Finding a target density among crystals that contain phosphorus

We search among 16 crystals that contain phosphorus for one whose density equals 3.30 g/cm³ to within 0.20 g/cm³. Each candidate is calculated in turn, using PET-OMat-S in UPET. Below, the candidates are listed together with their mean atomic mass, which is already known.

\begin{tabular}{lrr}
\hline
candidate & structure & mean atomic mass (u) \\
\hline
CaP2C & R-3m & 29 \\
CrFeBP & Pmn2\_1 & 37 \\
B8SbAsP6 & Amm2 & 29 \\
AlGaIn3P5 & Cm & 60 \\
AlInSbP & P3m1 & 74 \\
Al4As3P & Cm & 45 \\
Mg3Cd3P4 & P-42m & 53 \\
GaSbP2 & Ima2 & 63 \\
Ca3Ag3AsP2 & P3 & 65 \\
Ga6AsP3N2 & P1 & 51 \\
Ag3SnP7 & P2\_1/m & 60 \\
B4PN3 & P-43m & 15 \\
Zn3Cu3P4 & P-43m & 51 \\
Co2AsP & P-6m2 & 56 \\
Mo2P & I4\_1/amd & 74 \\
GaPSe4 & I-4 & 69 \\
\hline
\end{tabular}

Since earlier results for crystals that contain phosphorus show that a higher mean atomic mass mostly goes with a higher density, the mean atomic mass of each candidate serves as a guide in choosing which one to try.

Taking Ga6AsP3N2 first, we obtain 4.81 g/cm³. Since the value lies above the target, we turn to a crystal with a lower mean atomic mass, namely CrFeBP with 37 u, and obtain 6.36 g/cm³. The calculation for CrFeBP goes against the rule of thumb, since the result moved away from the target. Other factors besides the mean atomic mass matter, but we continue the search. Being above the target, the result points toward a lower mean atomic mass, so we calculate B4PN3 (15 u) and find 3.27 g/cm³. This is within the tolerance around the target of 3.30 g/cm³, so the crystal sought has been found.